At which biaxial strain in the (0001) plane does the Fermi velocity of Al (P6_3/mmc) reach 12.74 ×10⁵ m/s, within 0.02 ×10⁵ m/s? Calculations with PW91 in Elk 10.4.9 are used to find out. The structures used here are those obtained by relaxation with PBEsol. Calculations are available only at 0, +1, +2 and +3 %.

Run one is made at +3 % and gives 12.68 ×10⁵ m/s.

A value too low at the extreme setting leaves settings on one side only. Of these, +2 % comes next. Its result is 12.75 ×10⁵ m/s.

The target was 12.74 ×10⁵ m/s. This result is within the tolerance, so no further run is needed.